The question was which of 9 crystals of space group C2 that contain phosphorus reaches a shear modulus of 112 GPa within 3 GPa, and we answered it by calculating one candidate at a time with PET-OMat-S in UPET 0.3.1.

From earlier calculations, the candidates have the following values of formation energy.

```
candidate     formation energy (eV/atom)
Ta4AsP3                           -0.811
Al2Ga3In3P8                       -0.392
Zn2Ge2AsP3                        -0.204
NbCrP8                            -0.295
Zn2Ge2As3P                        -0.168
Ta3NbP4                           -0.938
Zn2Pb2As3P                        -0.027
Tl2CuAgSn4P8                       0.014
Zn2Sn2As3P                        -0.188
```

For crystals of space group C2 that contain phosphorus, earlier results show a lower shear modulus mostly where the formation energy is higher, so this trend guides the search.

1. Starting with Al2Ga3In3P8, we obtain 40 GPa.
2. Since the result is too low, we chose Ta3NbP4, whose formation energy is lower at -0.938 eV/atom, and obtained 113 GPa.

This is within the tolerance, so the crystal sought has been found after two runs.